The search covers 10 films with (101) faces that contain molybdenum, with a target surface energy of 2.578 J/m² and a tolerance of 0.020 J/m². The surface energy of one candidate at a time is calculated with EAM in LAMMPS 22 Jul 2025. For each candidate, the mean nearest-neighbour distance from previous calculations is given in the table below.

<table>
<tr><th>candidate</th><th>crystal structure</th><th>film</th><th>mean nearest-neighbour distance (Å)</th></tr>
<tr><td>Ta5W4Mo(101)</td><td>P4/mmm</td><td>12.6 Å</td><td>2.7559</td></tr>
<tr><td>TiMo5(101)</td><td>P4/mmm</td><td>12.0 Å</td><td>2.7077</td></tr>
<tr><td>NiMo2(101)</td><td>I4/mcm</td><td>5.5 Å</td><td>2.4923</td></tr>
<tr><td>NiMo(101)</td><td>P4/nmm</td><td>10.9 Å</td><td>2.5358</td></tr>
<tr><td>CoMo2(101)</td><td>I4/mcm</td><td>3.7 Å</td><td>2.5362</td></tr>
<tr><td>W4Mo3(101)</td><td>I4/mmm</td><td>9.3 Å</td><td>2.7114</td></tr>
<tr><td>Ta3WMo2(101)</td><td>P4/mmm</td><td>12.1 Å</td><td>2.7530</td></tr>
<tr><td>WMo8(101)</td><td>I4/mmm</td><td>8.9 Å</td><td>2.6928</td></tr>
<tr><td>Ta2Mo5(101)</td><td>I4/mmm</td><td>9.4 Å</td><td>2.7296</td></tr>
<tr><td>TiTa4Mo5(101)</td><td>P4/mmm</td><td>9.4 Å</td><td>2.7443</td></tr>
</table>

As a guide, earlier data on films with (101) faces that contain molybdenum show that the surface energy is mostly higher for those whose mean nearest-neighbour distance is larger.

1. Candidate 1 is TiMo5(101), and the result is 2.319 J/m².
2. Too low. Moving to a larger mean nearest-neighbour distance, the next candidate is Ta5W4Mo(101) (2.7559 Å), with a result of 2.663 J/m².
3. The linear estimate from the last two results is a mean nearest-neighbour distance of about 2.7440 Å. TiTa4Mo5(101), with 2.7443 Å, is the nearest remaining candidate. Its result is 2.438 J/m².
4. The value lies below the target, so Ta3WMo2(101), whose mean nearest-neighbour distance is larger at 2.7530 Å, is calculated next. It gives 2.571 J/m².

This crystal therefore meets the criterion, and the search stops after four runs.